The task is to find, among 9 crystals of space group I-4m2, a crystal whose formation energy is -0.4250 eV/atom within 0.1000 eV/atom. Each candidate is computed in turn with PBE in Quantum ESPRESSO.

The candidates, with their known mean atomic mass, are:

| candidate | mean atomic mass (u) |
|---|---|
| La2Ti3ZnO10 | 40.42 |
| SiGe4 | 63.72 |
| NbCrO4 | 34.82 |
| PbBi2Te4 | 162.22 |
| ScTaO4 | 48.32 |
| NbMnO4 | 35.31 |
| BaNiCuSb2 | 100.62 |
| GeSb2Te4 | 118.08 |
| BaAgRhAs2 | 99.59 |

For crystals of space group I-4m2, a higher mean atomic mass mostly goes with a higher formation energy, as earlier results show. We use this to choose. To start, we take ScTaO4, which gives -3.1858 eV/atom. To bring the value up, the next candidate has a higher mean atomic mass: GeSb2Te4 (118.08 u). It returns -0.0048 eV/atom. Drawing a straight line through the last two points suggests a mean atomic mass of roughly 108.86 u. We take BaNiCuSb2, with 100.62 u, and obtain -0.4661 eV/atom. That result matches the target of -0.4250 eV/atom, and the search stops after three runs.